# Dependence of the minimum direct gap of ZnBeTeS (Cm) on biaxial strain in the (001) plane

The biaxial strain in the (001) plane is varied until the calculated minimum direct gap of ZnBeTeS (Cm) comes within 0.010 eV of 2.254 eV. All runs use r2SCAN in GPAW 26.7.0. The admissible settings for a run are limited to -1.6, -0.8, 0, +0.8 and +1.6 %.

A first calculation at +1.6 % gives a value of 2.304 eV.

At the limit of the range the value obtained was higher than required. The search therefore moves inward to +0.8 %, for which the calculation gives 2.290 eV.

A straight line through the last two runs reaches the target at about -1.26 %. The nearest available setting, -1.6 %, gives 2.090 eV.

The straight line through the two most recent points crosses the target at about +0.37 %. A run at 0 %, the nearest available setting, gives 2.249 eV.

As this is within the tolerance of the target value, no further runs were made. The search required four runs.